Screening films with (110) faces for a desired electron affinity

This section searches 12 films with (110) faces for one whose electron affinity equals 4.43 eV, allowing a deviation of 0.20 eV. Each candidate is calculated separately in GPAW 26.7.0 with PBE.

Values of the mean nearest-neighbour distance, obtained in earlier calculations, are available for all candidates and are given below.

| candidate | crystal structure | film | mean nearest-neighbour distance (Å) |
|---|---|---|---|
| KI(110) | CsCl type | 9.2 Å | 3.7025 |
| SiS2(110) | I-42d | 13.4 Å | 2.1151 |
| GeSnO4(110) | I4_1md | 9.4 Å | 1.9149 |
| SrS(110) | rock salt | 8.6 Å | 2.8946 |
| TaAlO4(110) | C2/m | 3.6 Å | 1.8583 |
| MgTe(110) | zinc blende | 20.7 Å | 2.7883 |
| AlAs(110) | zinc blende | 14.2 Å | 2.4676 |
| K6BrCl5(110) | P2/m | 3.9 Å | 2.9111 |
| SnSiO4(110) | I4_1/amd | 9.3 Å | 1.7417 |
| Li2S(110) | antifluorite | 8.1 Å | 2.4141 |
| KNaCl2(110) | – | 9 Å, Na at the surface | 2.8662 |
| PbS(110) | rock salt | 4.2 Å | 2.7267 |

As earlier results for films with (110) faces show, those with a larger mean nearest-neighbour distance mostly have a smaller electron affinity, and this relationship informs the order in which candidates are examined.

1. The calculation for Li2S(110), taken first, gives 1.80 eV.
2. This value is too low, so a crystal with a smaller mean nearest-neighbour distance is considered next: SnSiO4(110), whose mean nearest-neighbour distance is 1.7417 Å. It gives 6.09 eV.
3. Linear estimation from the two latest results indicates a mean nearest-neighbour distance of about 2.0019 Å. Of those remaining, GeSnO4(110) (1.9149 Å) is the nearest, and it gives 6.37 eV.
4. With GeSnO4(110), the result diverged from the target in spite of the rule of thumb, which suggests that more than the mean nearest-neighbour distance is involved. Since the result exceeds the target, the next candidate is chosen with a larger mean nearest-neighbour distance. This is SiS2(110), with a mean nearest-neighbour distance of 2.1151 Å, and its calculation yields 4.31 eV.

The result matches the target of 4.43 eV within the tolerance, so this crystal is identified as the one sought.